For ZnCd3Se2S2 (Pm), I'm looking for the strain along [010] under uniaxial stress that gives a uniaxial stress of 0.66 GPa ± 0.10 GPa, using Stillinger-Weber in LAMMPS. The settings we could run are -1.5, -0.75, +0.75 and +1.5 %. Nothing in between was computed.

Starting at +1.5 % gives 1.41 GPa.

The value so far is too high. Since more stretching needs more tensile stress, the next run goes to +0.75 %, which gives 0.69 GPa.

That is within the tolerance, so the search stops here.